Using PET-OMat-S+D3(BJ) in UPET, we calculate the density of one candidate at a time, looking among 10 crystals of space group Cm that contain nitrogen for one that gives 6.09 g/cm³ within 0.08 g/cm³.

The table below gives the mean atomic mass of each candidate, which we know beforehand.

```
candidate,mean atomic mass (u)
YSc2Ga3N6,39.34
Al3InN4,31.47
YSc3AlN5,32.08
AsPN2Cl4,34.46
TaNb2N3,68.13
Y2AlGaN4,41.32
ScAlN2,24.99
SiGeSnN4,39.35
AlGa5In2N8,44.83
Sc2Al2GaInN6,34.37
```

When we look at earlier results for crystals of space group Cm that contain nitrogen, a higher mean atomic mass tends to go with a higher density. That gives us a sensible way to choose.

1. Starting with ScAlN2, we get a density of 4.23 g/cm³.
2. We are below the target, so we go to AsPN2Cl4, whose mean atomic mass of 34.46 u is higher. This gives 2.42 g/cm³.
3. The rule of thumb did not hold for AsPN2Cl4, whose result moved away from the target. Other things besides the mean atomic mass play a role, so the search goes on. Since the value falls short, we look for a higher mean atomic mass. AlGa5In2N8 has 44.83 u, and its result is 6.04 g/cm³.

We are now close enough to the target of 6.09 g/cm³, and this crystal is the one we wanted.